At which share of Zn replaced by Hg does the band gap of ZnCdTe2 (I-42d) reach 0.272 eV, within 0.040 eV? Calculations with PBEsol+D3(BJ) in SIESTA 5.4.2 answer this. The geometries used here were relaxed with another method, PBEsol. The available settings are 0, 25, 50 and 75 %, and no others.

The first run is at 25 %. It gives 0.731 eV. The result is too high. To find which way to go, the next run is at 50 %. It gives 0.501 eV. A linear estimate from the last two runs gives about 75 %. The closest setting we can use is 75 %. The result is 0.252 eV. The value lies within the tolerance, so we stop.